### Search among crystals that contain nitrogen by volume per atom

Among 11 crystals that contain nitrogen, the aim is a volume per atom of 18.917 Å³ within 0.400 Å³. Candidates are calculated one after another with rev-vdW-DF2 in VASP 6.6.1.

The mean atomic mass, already known, is listed for each candidate below.

| candidate | structure | mean atomic mass (u) |
|---|---|---|
| Zr3N | P6_322 | 71.9 |
| GaB3N4 | C2/m | 19.8 |
| ZrPbAsN | P3m1 | 96.8 |
| BeSiN2 | P-6m2 | 16.3 |
| GaN | wurtzite | 41.9 |
| Al3B5N8 | C2 | 15.4 |
| B3AsN2 | Cm | 22.6 |
| Al2B4AsN5 | Amm2 | 20.2 |
| Al3B3PN5 | P-6m2 | 17.9 |
| ScBN2 | R32 | 20.9 |
| BN | NiAs type | 12.4 |

In earlier results for crystals that contain nitrogen, those with a higher mean atomic mass were mostly the ones with a larger volume per atom. This is used to pick the next candidate. A first calculation, for Al3B5N8, yields a volume per atom of 8.760 Å³. With the value below the target, Zr3N is tried next for its higher mean atomic mass of 71.9 u. The result is 18.046 Å³. Since the result is too low, the next candidate has a higher mean atomic mass. ZrPbAsN, with 96.8 u, gives 22.363 Å³. For a target of 18.917 Å³, the expected mean atomic mass range is 71.9 u to 96.8 u, given the results so far and the rule that steered the search. Among the candidates not yet tried, none lies in it. The closest computed value is 18.046 Å³, belonging to Zr3N.